We are given 10 crystals of space group Im-3m that contain fluorine. We look for one whose volume per atom equals 25.64 Å³ to within 0.50 Å³. Each candidate is calculated separately with PBE in VASP 6.6.1.

For all candidates, the mean atomic mass is known in advance. The values are as follows.

| candidate | mean atomic mass (u) |
|---|---|
| CdF3 | 42.4 |
| Si4F | 26.3 |
| SnF3 | 43.9 |
| Li4F | 9.4 |
| Sn4F | 98.8 |
| PbF6 | 45.9 |
| ScF6 | 22.7 |
| Si3F | 25.8 |
| LiF3 | 16.0 |
| BeGe6F3 | 50.2 |

Among crystals of space group Im-3m that contain fluorine, a higher mean atomic mass mostly goes with a larger volume per atom. This is known from earlier results. It helps us choose the next candidate. First we take SnF3. Its volume per atom is 12.63 Å³. That value is too low. A higher mean atomic mass should help, so we try Sn4F (98.8 u). The result is 25.89 Å³. This is within the tolerance. So this crystal is the one we were looking for.